Aim: among 12 crystals that contain germanium, find one with a minimum direct gap of 3.27 eV, within 0.20 eV. Candidates are calculated one by one with LAK in VASP 6.6.1. Before these calculations, each structure was relaxed using PBEsol.

Below are the candidates and their already known mean atomic mass.

\begin{tabular}{lrr}
\hline
candidate & structure & mean atomic mass (u) \\
\hline
CaLi2GeO4 & I-42m & 24 \\
Ge2SiN4 & Pm & 33 \\
TiSi2GeN4O2 & P1 & 26 \\
Ge2SnSe3 & Cm & 83 \\
HfSi5Ge5C & Cm & 58 \\
TiGeO4 & P2\_1 & 31 \\
VTlGeC & R3m & 85 \\
Si2GeP4 & P2\_1/m & 36 \\
Ge5Sn & P2\_1 & 80 \\
Rb2GeSe3 & C2/m & 80 \\
W2SiGeO8 & Cmm2 & 50 \\
Al4GeO8 & C2/m & 24 \\
\hline
\end{tabular}

Among crystals that contain germanium, a higher mean atomic mass has mostly gone with a smaller minimum direct gap in earlier results. The search uses this as a guide, within crystals that contain germanium.

The first candidate is VTlGeC, with a minimum direct gap of 0.98 eV.

Since the value is too low, HfSi5Ge5C is chosen for its lower mean atomic mass of 58 u. Its result is 0.93 eV.

The result for HfSi5Ge5C moved away from the target, against the rule of thumb. So mean atomic mass is not all that counts. The search continues. Since the value is too low, TiSi2GeN4O2 is chosen for its lower mean atomic mass of 26 u. Its result is 3.40 eV.

This is the crystal that was looked for, so the search ends here.